The aim was to find the biaxial strain in the (001) plane at which the density of FePt3 (P4/mmm) reached 19.009 g/cm³, within 0.008 g/cm³. This was answered with EAM calculations in LAMMPS 22 Jul 2025. No runs were possible between or beyond the listed settings, which were 0, +0.5, +1 and +1.5 %.

A first run at 0 % gave 19.124 g/cm³. The result up to this point was too high, and stretching a crystal usually lowers its density. The search therefore went on with +0.5 %, which gave 19.061 g/cm³. A linear estimate from the last two runs put the target at about +0.91 %. The run was made at +1 %, the nearest available, and gave 19.006 g/cm³. This was within the tolerance, and the search ended after three runs.